Target: a maximum atomic spin moment of 4.068 μB (tolerance 0.004 μB) for MnS (R-3m), to be reached by adjusting the biaxial strain in the (10-10) plane. Method PBEsol, code VASP. No settings other than -1.5, 0, +1.5 and +3 % can be run.

The first run, at −1.5 %, gives 4.007 μB. Too low at the extreme setting, so the next run moves inward. At +1.5 % the result is 4.068 μB. This matches the target within tolerance. Two runs in total.